The strain along [001] under uniaxial stress is sought at which CrO3 (Ama2) has a volume per atom of 14.63 Å³, within 0.01 Å³, using calculations with PBE+D3(BJ) in VASP 6.6.1. Runs could be performed at -1.5, -0.75, 0, +0.75 and +1.5 % and at no other settings.

Starting at -1.5 %, the result is 14.47 Å³. It is known that stretching a crystal usually gives it more volume. As the current value is too low, the next run uses -0.75 % and gives 14.51 Å³. Drawn through the last two runs, a straight line meets the target at about +1.50 %. The next run is at +1.5 %, the nearest setting, and gives 14.67 Å³. By a linear estimate from the last two runs, the target lies at about +0.94 %. The nearest setting, +0.75 %, yields 14.62 Å³. This lies within the tolerance, and the search ends after four runs.